# Finding the pressure that gives Si2GeSnO8 (Imm2) a chosen band gap

Calculations with PBEsol, run in GPAW, can tell us at which pressure the band gap of Si2GeSnO8 (Imm2) comes to 3.166 eV, within a tolerance of 0.030 eV. Only the following settings can be computed: 0, 5, 10 and 15 GPa.

At 0 GPa, the starting point, the result is 2.535 eV. The first run already used a setting at one end of the available range, and its result came out too low. That leaves only settings on one side to try, so the next run uses 5 GPa. It gives 2.758 eV. The last two points, joined by a straight line, suggest about 14.1 GPa. So the next run is at 15 GPa, the nearest setting, with a result of 3.167 eV. This result is within the tolerance, which brings the search to an end.

The table below lists every run described above, in the order in which it was carried out.

| pressure (GPa) | band gap (eV) |
|---|---|
| 0 | 2.535 |
| 5 | 2.758 |
| 15 | 3.167 |